Which of the 10 films that contain aluminium has an electron affinity of 4.4 eV, within 0.1 eV? We calculate the electron affinity of one candidate after another with LDA in GPAW. The calculations use crystal structures that had already been relaxed with another method, r2SCAN.

The following table gives the band gap of every candidate, as found in earlier calculations.

\begin{tabular}{lrrr}
\hline
candidate & crystal structure & film & band gap (eV) \\
\hline
AlPO4(110) & C222\_1 & 10.2 Å & 5.2 \\
AlGa2As3(100) & Imm2 & 6.0 Å & 0.3 \\
AlGaSbAs(11-20) & R3m & 6.3 Å & 0.2 \\
AlIn2Sb3(11-20) & P3m1 & 9.1 Å & 0.9 \\
AlGa4As5(11-20) & R3m & 8.1 Å & 1.0 \\
AlP(11-20) & wurtzite & 15.4 Å & 1.8 \\
Al4Sb2AsP(010) & Cm & 10.4 Å & 0.5 \\
AlGa2Sb3(11-20) & P3m1 & 4.4 Å & 1.1 \\
AlB3P2N2(010) & Cm & 7.6 Å & 0.8 \\
AlIn2As3(010) & Imm2 & 6.3 Å & 0.5 \\
\hline
\end{tabular}

Earlier results for films that contain aluminium show that those with a larger band gap mostly have a smaller electron affinity, and we use this to guide the choice of the next candidate.

Beginning with AlIn2Sb3(11-20), we find an electron affinity of 3.9 eV. Since the result is below the target, we turn to a crystal with a smaller band gap, namely AlGaSbAs(11-20) (0.2 eV). It gives 4.9 eV. Since the result is above the target, we turn to a crystal with a larger band gap, namely AlB3P2N2(010) (0.8 eV). It gives 4.3 eV. This is the crystal we were looking for, so the search ends here after three runs.